Calculations with PBEsol in GPAW are used to find out at which biaxial strain in the (100) plane the density of TiCoNi2Ge4 (Pm) equals 7.55 g/cm³, within 0.01 g/cm³. Only the following settings are available for runs: 0, +1, +2 and +3 %.

We begin at 0 % and obtain 7.60 g/cm³.

The value so far is too high. Since stretching a crystal usually lowers its density, the next setting should be +1 %. The run at +1 % gives 7.56 g/cm³. We have reached the target of 7.55 g/cm³ within the tolerance, which ends the search.